Tuning the volume per atom of Sn2SeS3 (P-3m1) by share of Sn replaced by Hf

Using r2SCAN+rVV10 in the unnamed plane-wave code, we look for the share of Sn replaced by Hf at which the volume per atom of Sn2SeS3 (P-3m1) comes to 23.807 Å³, with a tolerance of 0.030 Å³. Our runs are limited to the settings 0, 25, 50, 75 and 100 %.

The first run, at 75 %, gives 23.546 Å³. The value lies below the target. Since a single run does not tell us the direction, we try 100 % next and obtain 23.157 Å³. Drawing a straight line through the last two results, we place the target at about 58 %. At 50 %, the nearest setting we can use, the result is 23.787 Å³. The search stops here, with three runs in total, because this value matches 23.807 Å³ closely enough.